### Biaxial strain in the (001) plane as a control parameter for the volume per atom of SiO2 (rutile)

For SiO2 (rutile), the biaxial strain in the (001) plane required to bring the volume per atom to 8.039 Å³, within 0.020 Å³, was established by a series of r2SCAN calculations with the unnamed plane-wave code. Runs can be performed only at the settings -2, -1, 0, +1 and +2 %, and no intermediate values are accessible.

At 0 %, a value of 7.791 Å³ was obtained.

The value obtained so far was too low. Since stretching a crystal usually gives it more volume, the search moved to +1 %, which gave 7.909 Å³.

From a straight line through the two most recent points, the target is expected at about +2.1 %. The run at +2 %, the nearest available setting, yielded 8.028 Å³.

The target of 8.039 Å³ is thus met within the tolerance, and the search was concluded after three runs.